The question considered is which pressure brings the lattice parameter a of W2Mo3 (R-3m) to 2.9583 Å, with a tolerance of 0.0020 Å. It is answered by PBEsol calculations in Quantum ESPRESSO 7.5. The search is restricted to the computed settings, namely 0, 2.5, 5 and 10 GPa.

A first calculation at 0 GPa gives 2.9676 Å. As pressure usually shortens the lattice parameters, and the value obtained so far was too high, the search continued with 2.5 GPa. The result was 2.9574 Å. The result is close enough to 2.9583 Å, so no further runs are needed. The search took two runs. By interpolation between runs, the setting for exactly 2.9583 Å is about 2.28 GPa.